# Selecting one of the crystals with the rock-salt structure by its minimum direct gap

The question here is which of 9 crystals with the rock-salt structure has a minimum direct gap of 0.38 eV, to within 0.07 eV. I calculated the minimum direct gap of the candidates one after another with LDA (VWN), using FLEUR. The crystal structures were relaxed beforehand with PBE. The mean atomic mass of each candidate is already known and is listed in the table below.

```
candidate  mean atomic mass (u)
ZnO                          41
NaBr                         51
BaTe                        132
BaSe                        108
BaO                          77
PbSe                        143
GeTe                        100
PbTe                        167
BaS                          85
```

Among crystals with the rock-salt structure, a higher mean atomic mass has in earlier calculations mostly gone together with a smaller minimum direct gap, and I relied on this to choose the next candidate.

1. The first candidate was ZnO, for which I obtained a minimum direct gap of 1.91 eV.
2. The value exceeds the target. I therefore chose a candidate with a higher mean atomic mass, namely GeTe (100 u), and obtained 0.40 eV.

This matches the target of 0.38 eV within the tolerance, so the search ended here after two runs.